The biaxial strain in the (100) plane at which the in-plane stress of Li2TaNbO6 (Amm2) equals 0.7 GPa, to within 0.2 GPa, is found by calculations in VASP 6.6.1 with PBEsol. The calculations are restricted to the settings -1.5, -0.75, +0.75 and +1.5 %.

The search begins at +1.5 %, where the value is 1.6 GPa.

The current result is too high. It is known that more stretching needs more tensile stress. The search therefore moves to -0.75 %, which yields -0.9 GPa.

A line through the last two points meets the target at about +0.69 %. The run at +0.75 %, the nearest setting, yields 0.8 GPa.

This meets the target 0.7 GPa within the tolerance. The search ends, having taken three runs.